**Finding a crystal among crystals that contain gallium that has the wanted band gap**

To find a band gap of 3.8 eV within 0.1 eV among 12 crystals that contain gallium, we calculated the candidates one at a time with r2SCAN in VASP 6.6.1.

The table below lists the volume per atom of each candidate, as found in earlier calculations.

| candidate | structure | volume per atom (Å³) |
|---|---|---|
| Ga4As3P | P-4m2 | 22.1 |
| GaAl3N4 | Pmm2 | 10.7 |
| Ga3InP4 | Amm2 | 21.6 |
| GaAs | P4/mmm | 18.9 |
| Al2GaN3 | P-4m2 | 10.7 |
| Al2GaSb3 | Imm2 | 29.3 |
| GaAl3N4 | P-4m2 | 10.7 |
| Ga4As3P | P-43m | 22.1 |
| Ga3BAs4 | I-42m | 20.1 |
| Ga3InP4 | P-4m2 | 21.5 |
| Ga3As2P | P3m1 | 21.9 |
| GaH3O3 | R-3 | 7.3 |

Earlier results for crystals that contain gallium show that those with a larger volume per atom mostly have a smaller band gap. This helps decide which candidate to try next.

The first candidate is Ga3InP4 (Amm2), with a band gap of 1.5 eV.

Since that is too low, we pick GaAl3N4 (Pmm2), whose volume per atom is smaller at 10.7 Å³. Its result is 3.8 eV.

That fits, so the search stops with this crystal.